For Ga2SeS (single layer), the minimum direct gap should come to 1.536 eV, within 0.040 eV. Calculations with PBEsol in VASP determine the biaxial strain in its plane needed. Calculations are available only at the following settings: 0, +1.5, +3 and +4.5 %.

A first calculation at 0 % yields 2.378 eV. Starting at an extreme setting gave a value above the target. The remaining candidates therefore all lie on one side, and +1.5 % is tried next. The result is 2.101 eV. A straight line through the last two runs reaches the target at about +4.6 %. The nearest available setting is +4.5 %, which gives 1.530 eV. Here the result meets the tolerance, and the search ends.